Here, 8 crystals that contain carbon are candidates, and the task is to find one whose minimum direct gap is 0.527 eV, within 0.070 eV. Minimum direct gap is calculated for each in turn with WC in GPAW. Below, the known mean atomic mass is given for each candidate.

```json
[
  {"candidate": "Si5GeC6", "structure": "P31m", "mean atomic mass (u)": 23.76},
  {"candidate": "Sc3C2I", "structure": "P-3m1", "mean atomic mass (u)": 47.63},
  {"candidate": "CaC2", "structure": "I4/mmm", "mean atomic mass (u)": 21.37},
  {"candidate": "TiSi3C4", "structure": "Amm2", "mean atomic mass (u)": 22.52},
  {"candidate": "Sc3C2F", "structure": "P-3m1", "mean atomic mass (u)": 29.65},
  {"candidate": "Sc3C2Br", "structure": "P-3m1", "mean atomic mass (u)": 39.80},
  {"candidate": "Sc3C2Cl", "structure": "P-3m1", "mean atomic mass (u)": 32.39},
  {"candidate": "Si3C5", "structure": "P-43m", "mean atomic mass (u)": 18.04}
]
```

Among crystals that contain carbon, a higher mean atomic mass has mostly gone with a smaller minimum direct gap in earlier results. The search uses this as a guide.

TiSi3C4 is the first candidate. Its minimum direct gap is 1.633 eV.

Since the result is too high, Sc3C2Br is chosen for its higher mean atomic mass (39.80 u). It gives 0.469 eV.

The search is complete, since this crystal's result is within the tolerance.